Among 8 crystals that contain indium, we look for a minimum direct gap of 0.9 eV within 0.1 eV. Candidates are run one after another, with PBEsol in GPAW.

Earlier calculations give the volume per atom of each candidate. They are listed below.

| candidate | structure | volume per atom (Å³) |
|---|---|---|
| In4AsP3 | P-4m2 | 25.99 |
| NaInSe2 | I4/mcm | 24.55 |
| RbCaInP2 | P-4m2 | 33.22 |
| Zn2Al3InO8 | R-3m | 10.30 |
| GaInP2 | P-4m2 | 22.88 |
| In2SeS | Pmn2_1 | 24.19 |
| Na3InF6 | Fm-3m | 15.12 |
| AlGaInAs3 | Imm2 | 24.58 |

We use a trend from earlier results for crystals that contain indium: where the volume per atom is larger, the minimum direct gap is mostly smaller.

We calculate Zn2Al3InO8 first and get 2.9 eV.

The value is above the target. We move to a larger volume per atom and try Na3InF6 (15.12 Å³), which gives 4.9 eV.

This breaks the rule of thumb: Na3InF6 lands further from the target. The volume per atom is only a rough guide. The search goes on. Since the result is too high, the next candidate has a larger volume per atom: RbCaInP2, at 33.22 Å³, giving 0.9 eV.

That is the crystal we were after. The search ends.